So here's the problem: for SiSn (Cm), what biaxial strain in the (001) plane gives an in-plane stress of 0.72 GPa, to within 0.20 GPa? We'll work it out with PBEsol calculations in the unnamed code. We can only run the calculation at a fixed set of settings, namely -1.5, -0.75, +0.75 and +1.5 %.

So first we try +1.5 %. That gives 1.65 GPa. The current value is too high. It is known that more stretching needs more tensile stress. Following that, the next setting is -0.75 %, with a result of -0.86 GPa. A linear estimate from the last two points puts the target near +0.67 %. So we go to +0.75 %, the closest available setting, and get 0.84 GPa. That's close enough to 0.72 GPa: +0.75 % gives 0.84 GPa, and we needed three runs.

For reference, here is every run in the order it was made.

\begin{tabular}{lr}
\hline
strain (\%) & in-plane stress (GPa) \\
\hline
1.5 & 1.65 \\
-0.75 & -0.86 \\
0.75 & 0.84 \\
\hline
\end{tabular}